Question: which of 11 silicon-doped crystals has a substitution energy of 2.12 eV, within 0.30 eV? We calculate the substitution energy one candidate at a time, using r2SCAN+D3(BJ)-ATM in the unnamed plane-wave code. Earlier calculations cover the distance to the site's neighbours of each candidate. The values are collected in this table.

| candidate | crystal structure | defect | mean distance to neighbours (Å) |
|---|---|---|---|
| Sc2Ge2O7 | C2/m | Si-doped, cell of 33 atoms | 1.6341 |
| Ba2In2O5 | Ima2 | Si-doped, cell of 36 atoms | 1.9853 |
| CaO | rock salt | Si-doped, cell of 32 atoms | 2.6487 |
| La2MgGeO6 | R-3 | Si-doped, cell of 40 atoms | 1.8052 |
| GaS | P6_3/mmc | Si-doped, cell of 32 atoms | 2.2916 |
| NbInO4 | P2/c | Si-doped, cell of 24 atoms | 1.8523 |
| Ca3Zn2Cu2P4 | P-3m1 | Si-doped, cell of 33 atoms | 2.3206 |
| In3P2N | P3m1 | Si-doped, cell of 24 atoms | 2.5690 |
| Sb2TeSe2 | R3m | Si-doped, cell of 35 atoms | 2.8169 |
| Al3Ga5N8 | P3m1 | Si-doped, cell of 48 atoms | 1.7730 |
| V3Ge | Pm-3n | Si-doped, cell of 32 atoms | 2.6009 |

The choice is guided by earlier results for silicon-doped crystals. They show that a larger distance to the site's neighbours mostly comes with a higher substitution energy.

Candidate 1 is Si-doped Ba2In2O5. It gives -1.67 eV. The result is below the target. The next candidate should have a larger distance to the site's neighbours. We take Si-doped Ca3Zn2Cu2P4, whose distance to the site's neighbours is 2.3206 Å, and get 1.70 eV. This is too low. So we pick a crystal with a larger distance to the site's neighbours: Si-doped V3Ge, at 2.6009 Å. It gives -0.53 eV. The result for Si-doped V3Ge does not follow the trend. The distance to the site's neighbours is not the only thing that counts. Since the value is too low, we look for a larger distance to the site's neighbours. Si-doped Sb2TeSe2 has 2.8169 Å. It gives 2.21 eV. This crystal matches the target within the tolerance. The search is done.